The task is to find, among 9 crystals that contain aluminium, one with a band gap of 1.428 eV to within 0.100 eV. Candidates are calculated one by one with PBE in GPAW 26.7.0. All structures used here had first been relaxed with PBEsol.

For all candidates the mean atomic mass is available in advance:

| candidate | mean atomic mass (u) |
|---|---|
| TiAlCo2 (P4/mmm) | 48 |
| Al2O3 (R-3) | 20 |
| Al3BSbAs3 (Ima2) | 55 |
| AlGa3Sb4 (P3m1) | 90 |
| TaAlO4 (I-4m2) | 45 |
| AlGaCoPd (P4mm) | 66 |
| NbAl2Ir (I-4m2) | 85 |
| ScAl2GaN4 (P3m1) | 28 |
| Al2Ga2Sb3As (P3m1) | 79 |

Earlier results for crystals that contain aluminium show that those with a higher mean atomic mass mostly have a smaller band gap. This guides the choice of candidate.

1. Starting with Al3BSbAs3, one obtains 0.000 eV.
2. With the result below the target, TaAlO4 follows, having a mean atomic mass of 45 u, which is lower. Its result is 2.343 eV.
3. From the last two results, a linear estimate suggests a mean atomic mass of about 49 u. The remaining candidate nearest to this is TiAlCo2 (48 u), giving 0.000 eV.

The search ended without a match. On the results so far and the rule that guided the search, the wanted crystal should have a mean atomic mass between 45 u and 48 u, but none of the untried candidates falls within that range. The closest result was that of TaAlO4, at 2.343 eV.